For Mg2Zn3Hg3S8 (P3m1), the aim is a minimum direct gap of 0.580 eV, within 0.006 eV, by adjusting the biaxial strain in the (0001) plane. Each run is calculated with PBE in SIESTA 5.4.2. Calculations are available only at -2, -1, 0, +1 and +2 %.

A first calculation at 0 % gives 0.559 eV.

The value is too low, but one run cannot show the direction. A second run at +1 % gives 0.584 eV. This is close enough to the target, and two runs suffice.